The aim was to find the biaxial strain in the (11-20) plane at which Ir (hcp) attained a density of states near the Fermi level of 0.941 states/eV per atom within 0.005 states/eV per atom. Calculations were performed with HSE06 in the unnamed plane-wave code. Only the settings 0, +1.2, +2.4 and +3.6 % were available for the calculations.

The starting point was 0 %, with a result of 0.919 states/eV per atom. Since the opening run at an outermost setting fell short of the target, the search continued on the one remaining side, with +1.2 %, which yielded 0.943 states/eV per atom. This met the target of 0.941 states/eV per atom within the tolerance, completing the search after two runs. Interpolation between the runs indicated that exactly 0.941 states/eV per atom would be reached at about +1.10 %.